Using VASP 6.6.1 with PBE+D4, we search for the pressure that gives LiAlO2 (R-3m) a lattice parameter c of 14.01 Å, accepting any result within 0.01 Å of this value. Runs are available at 0, 1.5, 3 and 4.5 GPa and at no other setting.

The search opens with a run at 0 GPa, which gives 14.15 Å. As the current result is too high and pressure usually shortens the lattice parameters, the search continues on the side this indicates, with 3 GPa. That run gives 14.01 Å. This lies within the tolerance around the target of 14.01 Å, so the search ends here after two runs.